Which share of Ga replaced by In gives Ga5As3P2 (Imm2) a lattice parameter a of 4.1139 Å, within 0.0200 Å? Runs with PET-OMat-S in UPET 0.3.1 settle the question. Calculations are available only at the following settings: 0, 40, 60, 80 and 100 %.

Starting at 100 %, the value comes out as 4.3083 Å. A value that is too high at an extreme setting leaves one direction open. The search moves to 80 %, which gives 4.2441 Å. By a linear estimate, the target lies at about 39 %. The next run uses the nearest available setting, 40 %, and gives 4.1133 Å. With this value inside the tolerance, the search is complete after three runs.